The target is a density of 5.234 g/cm³ for Zr2CdHgS6 (R32), with a tolerance of 0.005 g/cm³. Runs with PBEsol in VASP are made at different values of the biaxial strain in the (0001) plane until it is met. The accessible settings are limited to -1.6, -0.8, 0, +0.8 and +1.6 %.

A first run at 0 % gives 5.178 g/cm³.

The value so far is too low. It is known that stretching a crystal usually lowers its density. The next run therefore uses -1.6 %, which gives 5.232 g/cm³. The target of 5.234 g/cm³ is thus met within the tolerance. The search ends after two runs.